# Target in-plane stress for Ta2O5 (Cmmm) and the biaxial strain in the (100) plane that gets there

We want the biaxial strain in the (100) plane that brings the in-plane stress of Ta2O5 (Cmmm) to -4.387 GPa, give or take 0.900 GPa. Calculations with PBE, run in VASP 6.6.1, are used to find it. Only -2, -1, +1 and +2 % are on offer as run settings.

Starting at -2 %, the result is -10.184 GPa. +1 % was chosen next because more stretching needs more tensile stress and the last value was too low. It comes out at 4.585 GPa. On a straight line through the last two results, the target would lie at about -0.8 %. The nearest setting to hand is -1 %. It gives -4.961 GPa. This meets the target of -4.387 GPa to within the tolerance, and the search ends.